To find the biaxial strain in the (001) plane that brings the static permittivity of LiF (rock salt) to 10.48 within 0.07, runs with PBEsol in Quantum ESPRESSO are made at several settings. Runs could be performed at -1.6, -0.8, 0, +0.8 and +1.6 % and at no other settings.

A first calculation at -0.8 % gives 8.99. Too low as it stands, the result leaves the direction open, so the next run is placed at +0.8 %. It gives 9.70. A straight line through the last two runs reaches the target at about +2.56 %. The nearest available setting is +1.6 %, which gives 10.43. That result is within the tolerance, and no further runs were needed.